Finding the pressure at which Li4ZnCd3As4 (P-43m) reaches a target density

Calculations with PBE in VASP are used to find the pressure at which the density of Li4ZnCd3As4 (P-43m) equals 5.047 g/cm³ to within 0.040 g/cm³. Within this work, runs are possible at 0, 2, 4 and 6 GPa and at no other settings.

With 0 GPa as the first setting, the result is 4.969 g/cm³. It is known that pressure raises the density. With the present value too low, the next run therefore uses 2 GPa, which yields 5.163 g/cm³. Between the neighbouring settings 0 GPa and 2 GPa, the results bracket the target of 5.047 g/cm³ without either falling inside the tolerance. The search therefore finds no suitable setting. Closest is 0 GPa, which gives 4.969 g/cm³, and a straight line between the two results meets the target at about 0.8 GPa.